### Searching crystals that contain arsenic for a wanted shear modulus

Out of 12 crystals that contain arsenic, which one has a shear modulus of 47 GPa (within 1 GPa)? To find out, we calculated the shear modulus for the candidates one after the other, using PBEsol in VASP 6.6.1. For each candidate, the mean nearest-neighbour distance is known from previous calculations:

\begin{tabular}{lrr}
\hline
candidate & structure & mean nearest-neighbour distance (Å) \\
\hline
Al2GaCd3As3Se3 & Cm & 2.485 \\
Zn2GeSnAs4 & I-4 & 2.464 \\
GaAuAsP & Pmm2 & 2.370 \\
BaAgAs & P-6m2 & 2.895 \\
Al3Ga3AsP5 & P3m1 & 2.370 \\
Sr2NiCuAs2 & P-6m2 & 2.652 \\
In2CdSnAsP3 & Cm & 2.542 \\
GaIn2As2P & P3m1 & 2.493 \\
Ca3AsI3 & Pm-3m & 3.073 \\
Y4AsPSe3 & P-6m2 & 2.788 \\
Al6SbAs5 & P31m & 2.476 \\
GaBAsP & Pmm2 & 2.138 \\
\hline
\end{tabular}

For crystals that contain arsenic, a larger mean nearest-neighbour distance usually goes along with a lower shear modulus, based on earlier results. This helped us choose the next candidate.

For Al2GaCd3As3Se3, our first candidate, we get a shear modulus of 26 GPa. Since this is too low, the next candidate should have a smaller mean nearest-neighbour distance. We chose GaBAsP (2.138 Å) and got 74 GPa. This is higher than we want, so we went to Al6SbAs5, whose mean nearest-neighbour distance of 2.476 Å is larger. We get 36 GPa. This is lower than we want, so we went to Al3Ga3AsP5, whose mean nearest-neighbour distance of 2.370 Å is smaller. We get 47 GPa. Since this is within the tolerance of the target, we can stop here.